At which share of Te replaced by Se does the maximum zone-centre vibration frequency of CdTe (zinc blende) attain 158.51 cm⁻¹, within a tolerance of 2.00 cm⁻¹? This question is addressed by PBE calculations in VASP. The set of settings at which runs were possible comprises 0, 25, 50, 75 and 100 % and no others.

The search starts at 0 % and returns 135.81 cm⁻¹.

A result that is too low at the outermost setting leaves only one direction open. The subsequent run therefore used 50 %, for which the value was 159.78 cm⁻¹.

The value thus meets the target of 158.51 cm⁻¹ within the stated tolerance, and the search ends here after two runs.